## Progress report: searching crystals of space group Cmmm that contain silver for a given mean nearest-neighbour distance

The task is to find, among 15 crystals of space group Cmmm that contain silver, a crystal whose mean nearest-neighbour distance is 2.652 Å to within 0.020 Å. Each candidate is calculated separately using MACE with MACE-MPA-0.

For every candidate I already have the mean atomic mass, given in this table.

```
candidate   mean atomic mass (u)
Al4Ni3Ag                      49
TaAg                         144
Zr2Ag                         97
AgRu                         104
AgRu3                        103
Al8Ni6CuAg                    46
CoAg                          83
LiTa2AgS6                     67
Na6AgAuO4                     42
AgIr3                        171
In3Ni2Ag                      95
AgAu3                        175
Ni3Ag                         71
CoCu2Ag                       73
AgW3                         165
```

I used a trend from earlier results for crystals of space group Cmmm that contain silver. Those with a higher mean atomic mass mostly also have a larger mean nearest-neighbour distance. I started with Na6AgAuO4. Its mean nearest-neighbour distance comes out as 2.177 Å. Since the result is too low, I moved to TaAg, whose mean atomic mass is higher at 144 u. The result is 2.753 Å. Since the result is too high, I moved to AgRu, whose mean atomic mass is lower at 104 u. The result is 2.704 Å. From a linear estimate over the last two runs, the mean atomic mass should be about 62 u. The closest remaining candidate is LiTa2AgS6 at 67 u, which gives 2.509 Å. A straight line through the last two results puts the target at a mean atomic mass of about 94 u. Of the remaining candidates, In3Ni2Ag comes nearest (95 u), and it gives 2.686 Å. Above target, so the next candidate is CoAg, with a lower mean atomic mass of 83 u. It gives 2.664 Å. With this result, I have found the crystal I was looking for, after six runs.